At which pressure does the change in volume per atom of Mg2TiGeO6 (R3) hit −4.1 %, within 0.5 %? We find out by running PBEsol calculations in VASP. The settings available for runs are 5, 10, 15 and 20 GPa, and only those.

We start at 20 GPa and get −9.0 %. Too low at the very first setting, which was already at the edge of the range. So the search can only continue on one side, and 15 GPa is the next stop. It returns −7.1 %. A straight line through the last two runs reaches the target at about 7.1 GPa. The nearest available setting is 5 GPa, which gives −2.7 %. From the last two runs, a linear estimate lands at about 8.2 GPa. The closest setting we can use is 10 GPa. Result: −5.0 %. No setting hits the target. The target of −4.1 % falls between the results for 5 GPa and 10 GPa, but neither lands within the tolerance. The closest is 10 GPa, at −5.0 %. A straight line between the two puts the target at roughly 8.0 GPa.